## Finding the biaxial strain in the (0001) plane at which Ga7As3P4 (R3) reaches a target band gap

Calculations with PBEsol in the unnamed code were used to determine the biaxial strain in the (0001) plane at which Ga7As3P4 (R3) attains a band gap of 1.09 eV, within 0.01 eV. Within this study, runs can be made at -0.5, 0, +0.5 and +1 % and at no other setting.

At −0.5 %, the initial calculation yields 1.24 eV. 0 % was tried next, because the first run, made at the end of the range of settings, gave a value that was too high and left candidates on one side only. It gave 1.20 eV. From a straight line through the two most recent points, the target lies at roughly +1.37 %. At +1 %, the closest setting available, we obtain 1.00 eV. A straight line through the last two runs reaches the target at about +0.55 %. The nearest available setting, +0.5 %, gives 1.10 eV. This lies within the tolerance, and the search for 1.09 eV ended after four runs.